### Finding the right shear modulus among crystals of space group Pmm2 that contain rhodium

The aim here is to find, among 9 crystals of space group Pmm2 that contain rhodium, one with a shear modulus of 100 GPa to within 1 GPa. Each candidate is calculated in turn using MACE-MPA-0 in MACE.

The formation energy of every candidate is already known from earlier calculations. The table below collects these values.

```
candidate	formation energy (eV/atom)
Ta3Co5Rh2Ru2	-0.29
Al6Co2NiCuRh2	-0.70
Ti2Al3Rh	-0.56
Co5Rh	0.03
Co2NiRh	0.04
AlCuRh2	-0.42
Al4Ni2RhIr	-0.83
FeNi2Rh	-0.06
Co3Rh	0.03
```

The choice is guided by earlier results for crystals of space group Pmm2 that contain rhodium: those whose formation energy is higher mostly have a shear modulus that is higher. The first candidate is Co5Rh, with a shear modulus of 97 GPa. That is too low, so we turn to a crystal with a higher formation energy: Co2NiRh, whose formation energy is 0.04 eV/atom. It gives 100 GPa. It therefore matches the target of 100 GPa, and the search is complete.